Consider 16 crystals of space group Pmc2_1. Using PBEsol in the unnamed code, we calculate the maximum zone-centre phonon frequency without LO shift candidate by candidate until one reaches 900.77 cm⁻¹ within 30.00 cm⁻¹.

From earlier calculations we have the mean nearest-neighbour distance for each candidate. These values are shown below.

```
candidate  mean nearest-neighbour distance (Å)
PtIrSiGe                                  2.42
MgZnTe2                                   2.67
ZnAlNO                                    1.87
CaF2                                      2.25
ZrTiSi2                                   2.53
Pt2SiGe                                   2.44
InAlN2                                    1.96
Th2SiGe                                   2.88
MgZnO2                                    1.97
TiGeO4                                    1.81
HfTiO4                                    1.89
MgZnSe2                                   2.47
NiPtSi2                                   2.32
VCo2WSi2                                  2.32
MgZnS2                                    2.35
ZnBeSe2                                   2.28
```

For crystals of space group Pmc2_1, earlier results indicate that mean nearest-neighbour distance and maximum zone-centre phonon frequency without LO shift mostly run against each other. A larger mean nearest-neighbour distance tends to mean a smaller value of maximum zone-centre phonon frequency without LO shift, and we let this steer the search.

1. The search opens with MgZnS2, whose maximum zone-centre phonon frequency without LO shift is 351.47 cm⁻¹.
2. That falls short, so we pick a candidate with a smaller mean nearest-neighbour distance, namely TiGeO4 (1.81 Å), which yields 910.49 cm⁻¹.

With this result the search ends, since the crystal matches the target of 900.77 cm⁻¹.